Our aim is a lattice parameter c of 8.52 Å for Sr2NbBiO6 (P4/mmm), within 0.02 Å. The setting to vary is the pressure, and each run is a PBE calculation in VASP. Runs can be done at 0, 5, 10 and 20 GPa, but not at any setting in between or beyond.

Our starting point is 10 GPa, which gives 8.30 Å.
So far the value is too low. Since pressure usually shortens the lattice parameters, the next setting to try is 0 GPa, which gives 8.51 Å.
This lies within the tolerance, and we stop here after two runs.